The task: find one of 9 crystals that contain indium whose maximum zone-centre phonon frequency without LO shift is 636.67 cm⁻¹, within 20.00 cm⁻¹. We calculate candidates one by one with PBE in GPAW 26.7.0.

The table below shows the mean nearest-neighbour distance for each candidate, taken from earlier calculations.

| candidate | structure | mean nearest-neighbour distance (Å) |
|---|---|---|
| Cs2InAgBr6 | Fm-3m | 2.995 |
| AlInBiAs | Pmm2 | 2.645 |
| Ca3In | Fm-3m | 3.490 |
| AlIn3N4 | Cmmm | 2.212 |
| Sc2InN3 | I4/mmm | 2.232 |
| InCuTe2 | P-4m2 | 2.669 |
| Al3InAs4 | P-4m2 | 2.510 |
| InCuSe2 | P3m1 | 2.504 |
| AlInO3 | R-3c | 1.965 |

The choice follows a trend from earlier results for crystals that contain indium: a larger mean nearest-neighbour distance mostly comes with a lower maximum zone-centre phonon frequency without LO shift. Candidate one is Sc2InN3. The calculation gives 563.10 cm⁻¹. Too low. AlInO3 has a smaller mean nearest-neighbour distance, 1.965 Å. Its result is 681.17 cm⁻¹. The last two results give a linear estimate: a mean nearest-neighbour distance of about 2.066 Å. We take AlIn3N4, at 2.212 Å, as the nearest remaining candidate. It gives 582.18 cm⁻¹. Compare the remaining candidates with the range from 1.965 Å to 2.212 Å. The results so far and the search rule put the wanted mean nearest-neighbour distance inside this range. No untried candidate lies inside it. The search therefore ends without a result. Of the crystals computed, AlInO3 gives the closest value, 681.17 cm⁻¹.